Here the search runs over 8 crystals that contain indium: the aim is a Fermi velocity of 12.18 ×10⁵ m/s, within 0.20 ×10⁵ m/s, and each candidate is calculated on its own with AM05 in ABINIT. Before any of these values were calculated, the structures were relaxed using PBEsol.

The candidates and their known values of mean atomic mass are these:

| candidate | structure | mean atomic mass (u) |
|---|---|---|
| NaInO | P4/mmm | 51 |
| TaInS2 | P-6m2 | 90 |
| InPd3 | I4/mmm | 109 |
| InAuO | P4/mmm | 109 |
| InBi | Immm | 162 |
| InAgO | P4/mmm | 80 |
| InSb | Immm | 118 |
| Li2InPd | F-43m | 59 |

Previous results for crystals that contain indium suggest a useful rule: where the mean atomic mass is higher, the Fermi velocity is mostly higher too. The search makes use of this. We start with NaInO, which gives 5.98 ×10⁵ m/s. Since the value is below the target, a crystal with a higher mean atomic mass comes next. InSb, whose mean atomic mass is 118 u, yields 12.30 ×10⁵ m/s. With 12.30 ×10⁵ m/s, InSb hits the target of 12.18 ×10⁵ m/s, after two runs in total.